We want to find the biaxial strain in the (100) plane at which Zn3CdS4 (Pm) has a volume per atom of 20.07 Å³, with a tolerance of 0.03 Å³. To do this, we run PBEsol calculations in GPAW at several settings. The calculations can only be run at the following settings: -2.4, -1.6, -0.8 and 0 %.

To start, we try 0 %, which gives 20.48 Å³. The result so far is too high. Since stretching a crystal usually gives it more volume, the next setting should lie on the side that corrects this, so we ran -0.8 %, which gave 20.27 Å³. Assuming the result changes linearly through the last two runs, the target lies at about -1.56 %. Using the nearest possible setting, -1.6 %, we obtain 20.06 Å³. That is close enough to the target of 20.07 Å³, and no further runs were needed. In total the search took three runs.